Searching crystals that contain gallium for a target transverse speed of sound

Which of 11 crystals that contain gallium has a transverse speed of sound of 1.57 km/s, within 0.08 km/s? The transverse speed of sound is calculated with PET-OMAD-S in UPET 0.3.1, one candidate at a time. Known mean nearest-neighbour distances of the candidates, from earlier calculations:

| candidate | structure | mean nearest-neighbour distance (Å) |
|---|---|---|
| Sc2Ga2InN5 | C2/m | 2.15 |
| Ga3InSb3P | R3m | 2.53 |
| YAlGaInN4 | Cm | 1.98 |
| Al2GaN3 | I4/mmm | 2.03 |
| YSc3GaInN6 | Cm | 2.20 |
| GaInAsP | Pmm2 | 2.45 |
| Al2GaInSb2P2 | Cm | 2.49 |
| GaAlAs2 | P-4m2 | 2.46 |
| Ga4In2Sb3AsP2 | P1 | 2.47 |
| Y2GaSn2Bi | Amm2 | 3.01 |
| Al2Ga2Se5S | Cm | 2.40 |

In earlier results for crystals that contain gallium, mean nearest-neighbour distances and transverse speeds of sound mostly move in opposite directions, a larger mean nearest-neighbour distance going with a lower transverse speed of sound. This guides the choice.

The first run, for Al2GaInSb2P2, gives 2.55 km/s. To come down, the search turns to a larger mean nearest-neighbour distance: Ga3InSb3P (mean nearest-neighbour distance 2.53 Å) yields 2.17 km/s. Above the target, so a larger mean nearest-neighbour distance is needed: Y2GaSn2Bi, at 3.01 Å, gives 1.61 km/s. So this crystal is the one sought.